### Hafnium vacancies screened for a target defect formation energy

Out of 10 hafnium vacancies, one with a defect formation energy of 16.8 eV is wanted, within 0.3 eV. The defect formation energy of each candidate is calculated separately, with PBEsol in VASP. Previous calculations provide the outward shift of the neighbours for all candidates, summarised here.

| candidate | crystal structure | defect | mean outward shift of neighbours (Å) |
|---|---|---|---|
| Zr2Hf2N3 | R3m | Hf vacancy (3-fold site), cell of 27 atoms | 0.059 |
| HfV2 | cubic Laves | Hf vacancy, cell of 23 atoms | 0.102 |
| HfTi2N3 | P-3m1 | Hf vacancy, cell of 23 atoms | 0.061 |
| ScHfSi | P6_3/mmc | Hf vacancy, cell of 35 atoms | -0.020 |
| Hf3Ge2 | P4/mbm | Hf vacancy (6-fold site), cell of 29 atoms | -0.073 |
| Hf2CoAuSn2 | R3m | Hf vacancy (10-fold site), cell of 23 atoms | -0.036 |
| HfTiO4 | P2_12_12 | Hf vacancy, cell of 23 atoms | 0.128 |
| ZrHf2C3 | P-3m1 | Hf vacancy, cell of 23 atoms | 0.093 |
| HfC | I4/mmm | Hf vacancy, +0.5% biaxial strain in the (001) plane, cell of 31 atoms | 0.094 |
| ZrHf4CN4 | R3m | Hf vacancy (site 2 of 4), cell of 29 atoms | 0.097 |

Since earlier results for hafnium vacancies mostly pair a larger outward shift of the neighbours with a higher defect formation energy, the outward shift of the neighbours of each candidate serves as a guide to its defect formation energy.

1. Starting with the Hf vacancy in ScHfSi, the calculated defect formation energy is 0.1 eV.
2. Since the value is too low, the next choice is the Hf vacancy in HfTiO4, with a larger outward shift of the neighbours of 0.128 Å. The result is 17.0 eV.

The result lies within the tolerance, which makes this the crystal the search set out to find.